Target: an effective hole mass of 1.056 mₑ, within 0.040 mₑ, among 8 crystals of four elements. Each candidate is calculated with PBE in GPAW 26.7.0, one after the other. Earlier calculations provide the band gap for the candidates as follows.

| candidate | band gap (eV) |
|---|---|
| TiPt2SnS8 (C2/m) | 0.4 |
| YInSi2O7 (C2) | 3.5 |
| AlGaBP3 (P3m1) | 1.0 |
| Sr7CaHf8O24 (Pm-3m) | 3.7 |
| Zn4Te2SeS (Pm) | 0.4 |
| NaLaHf2O6 (I-42m) | 3.9 |
| MgPb2SeS2 (Imm2) | 0.7 |
| Cs2Tl2Cl3F3 (R3m) | 2.2 |

In crystals of four elements, the effective hole mass is mostly larger when the band gap is larger, as earlier results show. The search uses this trend to pick candidates.

1. The search starts with Sr7CaHf8O24, which gives 1.294 mₑ.
2. To lower the result, the search moves to a smaller band gap, choosing YInSi2O7 (3.5 eV). Its result is 2.568 mₑ.
3. The result for YInSi2O7 moved away from the target, against the rule of thumb, so band gap is not all that counts. The search continues. Since the value is above the target, a crystal with a smaller band gap is chosen next. This is Zn4Te2SeS, at 0.4 eV, and it gives 0.185 mₑ.
4. The result lies below the target. Next is Cs2Tl2Cl3F3, whose band gap of 2.2 eV is larger, and the calculation gives 1.081 mₑ.

This crystal meets the target of 1.056 mₑ, found after four runs.